## Which of the crystals of three elements has the minimum direct gap we want?

Using PBEsol in GPAW 26.7.0, I calculate the minimum direct gap of 11 crystals of three elements one by one until one comes to 3.08 eV, within 0.10 eV. From earlier calculations I already know the mean nearest-neighbour distance of every candidate:

```
candidate,structure,mean nearest-neighbour distance (Å)
K2PtCl4,P4/mmm,2.558
RbIF2,R-3m,2.276
TiSi3O8,P3,1.643
AgAuI2,R3m,2.784
TiGeO4,Pmc2_1,1.824
TiSnC2,P-4m2,2.079
TaO2F,P4/mmm,1.956
SrCaO4,I422,1.834
Ge2SnN4,R3m,1.985
BaBeTe2,P3m1,2.663
HfTiS4,Pc,2.432
```

I choose the candidates using a trend from earlier results: among crystals of three elements, the minimum direct gap is mostly smaller where the mean nearest-neighbour distance is larger.

1. I begin the search with K2PtCl4 and obtain 1.84 eV.
2. Too low. The next candidate should have a smaller mean nearest-neighbour distance, so I pick RbIF2 (2.276 Å), which gives 2.66 eV.
3. I draw a straight line through the last two points and read off a mean nearest-neighbour distance of about 2.132 Å. Among those left, TiSnC2 (2.079 Å) is nearest, and I get 1.45 eV.
4. With TiSnC2 I am further from the target than before, against the rule of thumb. Mean nearest-neighbour distance is not all that matters here, and I keep searching. I need a higher value, so I go to a crystal with a smaller mean nearest-neighbour distance. For TiSi3O8, with 1.643 Å, I get 4.42 eV.
5. From a linear estimate through the last two results, I expect the target near a mean nearest-neighbour distance of 1.840 Å. The closest remaining candidate is SrCaO4, at 1.834 Å. It yields 3.07 eV.

This is the crystal I was after, which ends the search.